The question is at which strain along [010] under uniaxial stress the transverse strain of AlGa6InP8 (Pm) reaches 0.234 %, within 0.040 %, and GFN1-xTB calculations in tblite 0.8.0 are used to find it. We can run the calculation at -1.6, -0.8, +0.8 and +1.6 % and at no other setting.

A first calculation at -1.6 % comes out at 0.422 %. The value so far is too high, and since a crystal that is stretched in one direction usually shrinks across it, the next setting to try is -0.8 %, which gives 0.214 %. That meets the target within the tolerance, so we can stop here.